Which of 11 crystals that contain titanium has a shear modulus of 41.1 GPa, to within 5.0 GPa? The shear modulus is calculated with PET-MAD-S 1.6 in UPET, one candidate at a time.

Each candidate has a known volume per atom from earlier calculations. They are as follows.

\begin{tabular}{lrr}
\hline
candidate & structure & volume per atom (Å³) \\
\hline
Ti2AlCu & I4/mmm & 14.848 \\
TiNbB & P3m1 & 14.355 \\
TiWN & P31m & 12.021 \\
Ti3Ru2W & P4/mmm & 15.006 \\
HfTi2CN2 & I4/mmm & 10.617 \\
Ti2VC2N & I4mm & 9.603 \\
Ti3SiB2 & P6\_3/mmc & 13.134 \\
TiNbMo2 & Heusler & 16.500 \\
Ti3Cu2W & P4/mmm & 14.849 \\
HfTi2CN2 & Imm2 & 10.552 \\
Ti2WMoC4 & C2/m & 10.213 \\
\hline
\end{tabular}

For crystals that contain titanium, earlier results link a larger volume per atom with a lower shear modulus in most cases. That trend steers the choice of candidate.

The first candidate is Ti2VC2N, with a shear modulus of 164.3 GPa.

Too high. The next candidate should have a larger volume per atom, so Ti3Cu2W (14.849 Å³) is tried. It gives 36.9 GPa.

This is the crystal in question, and the search ends.